Sought here is a crystal among 13 crystals that contain oxygen with a minimum direct gap of 2.21 eV, within 0.20 eV. Values come from LDA in VASP 6.6.1, one candidate at a time. All crystal structures had been relaxed with PBE before these calculations.

Listed below: the known mean atomic mass of all candidates.

| candidate | mean atomic mass (u) |
|---|---|
| Zn2CdO3 (Cm) | 48.53 |
| ZrHfTi2O8 (Cmm2) | 41.12 |
| ScAlO3 (R3c) | 23.99 |
| TiO2 (P4_2/mnm) | 26.62 |
| MgHfAl2O6 (R32) | 35.28 |
| Y2GaInO6 (P-6m2) | 45.83 |
| Li2MgSi2O6 (R-3) | 17.30 |
| CaZr2SnO6 (Pmm2) | 43.72 |
| SiSn3O8 (Immm) | 42.68 |
| LaBiO3 (R3c) | 79.18 |
| Si2SnO6 (C222) | 30.10 |
| Al2O3 (Ia-3) | 20.39 |
| Hf2GeO6 (Immm) | 58.40 |

Among crystals that contain oxygen, earlier results show that a higher mean atomic mass mostly goes with a smaller minimum direct gap, and the choice follows this.

With Hf2GeO6 as the starting point, the result is 0.89 eV. Below target, so the search moves to a lower mean atomic mass: CaZr2SnO6 at 43.72 u gives 3.01 eV. Linear estimate: a mean atomic mass near 49.26 u. The closest remaining candidate is Zn2CdO3 at 48.53 u, which yields 0.17 eV. From the last two results, a straight line points to a mean atomic mass near 45.07 u. Running Y2GaInO6, at 45.83 u, gives 2.40 eV. This crystal is the one sought, matching 2.21 eV. The search ends after four runs.